I wanted to find the biaxial strain in its plane at which GeSe (single layer) has a band gap of 1.35 eV, give or take 0.02 eV, and used AM05 in SIESTA to get there. My runs are limited to -1.5, 0, +1.5 and +3 %, with nothing in between.

First I tried 0 %. That gives 1.19 eV.

This is below the target, but one run isn't enough to know where to go, so the second run was at +3 %, giving 1.35 eV.

This is close enough to 1.35 eV, so no further runs were needed.